This study seeks the biaxial strain in the (001) plane that brings the mean nearest-neighbour distance of Ni2SiGe (P2_1) to 2.352 Å, within 0.001 Å, by means of r2SCAN calculations with VASP 6.6.1. Runs could be performed exclusively at -0.5, 0, +0.5 and +1 %, and no intermediate settings were considered.

We begin at 0 %, which gives 2.356 Å. The value obtained so far is too high. Since stretching a crystal usually moves its atoms apart, the next run used -0.5 %, which gave 2.351 Å. The value thus meets the target of 2.352 Å within the stated tolerance, and the search ends here after two runs. From the interpolated results, exactly 2.352 Å corresponds to a setting of about -0.400 %.